## Hg2TeSe (R3m): finding the biaxial strain in the (10-10) plane that gives the wanted density

At what biaxial strain in the (10-10) plane does the density of Hg2TeSe (R3m) reach 7.938 g/cm³, within 0.010 g/cm³? We answer this with LDA calculations in CP2K. Only a fixed set of settings can be run: 0, +1, +2 and +3 %.

The first run, at 0 %, gives 8.139 g/cm³. With the value too high, we look to what we know: stretching a crystal usually lowers its density. This points to +1 %, which gives 8.074 g/cm³. A straight line through the last two runs reaches the target at about +3.1 %. The nearest available setting is +3 %. It gives 7.939 g/cm³. The search ends here, after three runs, since this result meets the target within the tolerance.

All the runs above are gathered in the next table. The order is the order in which they were run.

| strain (%) | density (g/cm³) |
|---|---|
| 0 | 8.139 |
| 1 | 8.074 |
| 3 | 7.939 |